Which biaxial strain in the (0001) plane brings the minimum direct gap of WMoSe2S2 (P3m1) to 1.477 eV within 0.010 eV? PBE+D3(BJ) runs in GPAW decide it. The settings are limited to -1, -0.5, 0, +0.5 and +1 %.

The first setting, -0.5 %, gives 1.498 eV. Above target, direction unknown. Second run at +0.5 %: 1.389 eV. Target bracketed by -0.5 % and +0.5 %. Run at 0 %, between them: 1.439 eV. Between -0.5 % and 0 % the result crosses the target of 1.477 eV, but both miss the tolerance, and there is no setting between them. Best result: 1.498 eV, for -0.5 %. A straight line between the two reaches the target near -0.32 %.